Search over biaxial strain in the (001) plane for the density of Ba3HfSn2O9 (P4/mmm)

Looking for the biaxial strain in the (001) plane that gives Ba3HfSn2O9 (P4/mmm) a density of 7.66 g/cm³ (within 0.02 g/cm³). Using PBE in VASP. The available settings are -3, -2, -1 and 0 %. Nothing in between can be run.

At 0 % the value is 7.35 g/cm³.

The result is too low. From physics, stretching a crystal usually lowers its density. So the search goes to -1 %. It gives 7.45 g/cm³.

A line through the last two points hits the target near -3.1 %. Closest option is -3 %. Got 7.66 g/cm³.

Close enough to 7.66 g/cm³. Search done after three runs.